Biaxial strain in the (10-10) plane and the mean nearest-neighbour distance of ZnS (P6_3mc)

The aim is to find the biaxial strain in the (10-10) plane at which the mean nearest-neighbour distance of ZnS (P6_3mc) reaches 2.29 Å, within 0.01 Å. Calculations with r2SCAN in the unnamed code are used to answer this. Because the runs were restricted to -3.6, -2.4, -1.2 and 0 %, intermediate settings are not considered here.

The first run, at -1.2 %, gives 2.32 Å. Given that stretching a crystal usually moves its atoms apart, and that the present value is too high, the setting -3.6 % follows. Its result is 2.29 Å. The target is reached at -3.6 %, which gives 2.29 Å. In total, two runs were made.